## Searching crystals of space group R32 for a chosen maximum zone-centre phonon frequency without LO shift

In this example, the question is which of 13 crystals of space group R32 has a maximum zone-centre phonon frequency without LO shift of 787 cm⁻¹, within 9 cm⁻¹. We calculate the maximum zone-centre phonon frequency without LO shift for one candidate at a time, using MACE-MPA-0+D3(BJ) in MACE 0.3.16. To guide the choice, the table below gives the known mean atomic mass for every candidate.

<table>
<tr><th>candidate</th><th>mean atomic mass (u)</th></tr>
<tr><td>SrY2TiO6</td><td>41</td></tr>
<tr><td>Y2TiSnO6</td><td>44</td></tr>
<tr><td>YInO3</td><td>50</td></tr>
<tr><td>SrZrAl2O6</td><td>33</td></tr>
<tr><td>BaHfAl2O6</td><td>47</td></tr>
<tr><td>MgAl2SnO6</td><td>29</td></tr>
<tr><td>LaLuAl2O6</td><td>46</td></tr>
<tr><td>LuScO3</td><td>54</td></tr>
<tr><td>CaZrAl2O6</td><td>28</td></tr>
<tr><td>BaZrAl2O6</td><td>38</td></tr>
<tr><td>LuInO3</td><td>68</td></tr>
<tr><td>BaAl2SnO6</td><td>41</td></tr>
<tr><td>AlGaS3</td><td>39</td></tr>
</table>

For crystals of space group R32, earlier results show a common pattern: when the mean atomic mass is higher, the maximum zone-centre phonon frequency without LO shift is mostly lower. Let's use that to pick candidates.

1. We begin with Y2TiSnO6. Its calculated maximum zone-centre phonon frequency without LO shift is 644 cm⁻¹.
2. Because the result is too low, we choose SrZrAl2O6, whose mean atomic mass of 33 u is lower. Its result is 789 cm⁻¹.

Here we have found the crystal we wanted, after two runs.